Question: which of 9 crystals that contain bismuth has a minimum direct gap of 1.20 eV, within 0.07 eV? The minimum direct gap is calculated for one candidate at a time, with PBE in VASP.

Known formation energy values for the candidates, from earlier calculations:

| candidate | structure | formation energy (eV/atom) |
|---|---|---|
| TaPb2BiO6 | Fm-3m | -1.641 |
| Sc2BiN3 | Immm | -0.883 |
| CsNb2BiO7 | P4/mmm | -2.263 |
| La2AlBiO6 | P-6m2 | -2.698 |
| CaSnBi2O6 | R-3 | -1.715 |
| Na2Sr6BiSbO12 | R-3 | -2.248 |
| Y2BiSbO7 | Imma | -2.393 |
| TiBi2S6 | Fdd2 | -0.400 |
| RbLi6BiO6 | R-3m | -1.709 |

For crystals that contain bismuth, earlier results link a higher formation energy with a smaller minimum direct gap in most cases. Candidates are picked with this in mind.

1. The first calculation, for La2AlBiO6, gives 2.87 eV.
2. The result is above target. Next comes Sc2BiN3, whose formation energy is higher at -0.883 eV/atom, and it gives 1.19 eV.

Close enough to 1.20 eV, so this crystal is the answer. Stopped after two runs.